At which thickness of a film with (11-20) faces does the mean nearest-neighbour distance of GaHgSbTe (R3m) reach 2.6370 Å, within 0.0010 Å? I ran r2SCAN+D3(BJ) calculations in the unnamed code to find out. The settings we could run are 4.4, 6.6, 8.9 and 11.1 Å. Nothing in between was computed.

Starting point 11.1 Å, result 2.6575 Å. First run: an extreme setting, and the value is too high. There is nothing further out in that direction, so the search moves the other way. 6.6 Å gives 2.6533 Å. Right direction, not far enough yet. Going on to 4.4 Å gives 2.6372 Å. This one is inside the tolerance, and the search ends with three runs.